For PtSnS4 (P-3m1), we ask which biaxial strain in the (0001) plane gives a minimum direct gap of 1.777 eV, with a tolerance of 0.020 eV, and answer it with G0W0@PBE runs in VASP. Before the calculations, the structures were relaxed using PBE+D3(BJ). Runs can be performed at 0, +0.75, +1.5 and +2.25 %, but not at any intermediate setting.

A first run at 0 % gives 1.933 eV. The first run used an end setting of the range and gave a value that is too high, so only settings on one side remain. We therefore continue with +1.5 %, which gives 1.735 eV. The results at 0 % and +1.5 % bracket the target. At +0.75 %, between the two, we obtain 1.827 eV. No available setting meets the tolerance. The neighbours +0.75 % and +1.5 % bracket the target of 1.777 eV, and +1.5 % comes closest at 1.735 eV. Linear interpolation puts the target near +1.16 %.